Aim: find the pressure at which CoPdO2 (R-3m) has a Fermi velocity of 5.3 ×10⁵ m/s, within 0.1 ×10⁵ m/s, using optB88-vdW in CP2K 2026.2. Calculations can be done at 0, 3, 6 and 12 GPa and at no other settings.

First run at 0 GPa: 4.5 ×10⁵ m/s. The opening run took the outermost setting and fell short of the target. This leaves a single direction open. Moving to 6 GPa gives 4.9 ×10⁵ m/s.

From the last two runs, a straight line points to about 12.0 GPa. Running at the nearest setting, 12 GPa, gives 5.3 ×10⁵ m/s. The target, 5.3 ×10⁵ m/s, is reached within tolerance, so the search ends here after three runs.